The aim is to find the biaxial strain in the (0001) plane at which the minimum direct gap of SiC (P6_3mc) reaches 3.228 eV, within 0.020 eV. Calculations with LDA in CP2K answer this. The search is restricted to 0, +1.5, +3 and +4.5 %, since runs are possible at these settings alone.

At 0 %, the result is 3.398 eV.

The first run was made at an extreme setting. Its result was too high. This left only the settings on one side as candidates. The next choice was +3 %, which gave 3.238 eV. The target of 3.228 eV is met at +3 %, where the result is 3.238 eV.